I used PBE in VASP to find which of 11 crystals of three elements reaches a volume per atom of 18.21 Å³. The tolerance was 0.60 Å³, and each run covered one candidate.

Below is the mean atomic mass of each candidate, known before the search.

```json
[
  {"candidate": "Zn4SeO3", "structure": "P4/mmm", "mean atomic mass (u)": 48.6},
  {"candidate": "Al2BN3", "structure": "I4/mmm", "mean atomic mass (u)": 17.8},
  {"candidate": "Cd3SO2", "structure": "P3m1", "mean atomic mass (u)": 66.9},
  {"candidate": "RbB3H3", "structure": "Fm-3m", "mean atomic mass (u)": 17.3},
  {"candidate": "BaErO4", "structure": "F-43m", "mean atomic mass (u)": 61.4},
  {"candidate": "Li3ZrN2", "structure": "I4/mmm", "mean atomic mass (u)": 23.3},
  {"candidate": "SnBiO2", "structure": "P-4m2", "mean atomic mass (u)": 89.9},
  {"candidate": "ZrAl5N6", "structure": "P-3m1", "mean atomic mass (u)": 25.8},
  {"candidate": "LaAl3N2", "structure": "P-62m", "mean atomic mass (u)": 41.3},
  {"candidate": "K3TaO3", "structure": "P-1", "mean atomic mass (u)": 49.5},
  {"candidate": "Ge2Sb3Se", "structure": "P-4m2", "mean atomic mass (u)": 98.3}
]
```

I went by a trend seen in earlier results for crystals of three elements. Those with a higher mean atomic mass mostly have a larger volume per atom. I started with Li3ZrN2, which gives 12.67 Å³. This falls short. Zn4SeO3 has a higher mean atomic mass, 48.6 u, so I tried it next. It gives 19.76 Å³. A straight line through the last two points suggests a mean atomic mass of about 43.1 u. So I took LaAl3N2, at 41.3 u, the closest remaining match. That gives 17.59 Å³. I stopped the search after three runs without a match. We were aiming for 18.21 Å³. The results and the search rule put the wanted mean atomic mass between 41.3 u and 48.6 u. No candidate left untried has a mean atomic mass in that window. The closest was LaAl3N2, with 17.59 Å³.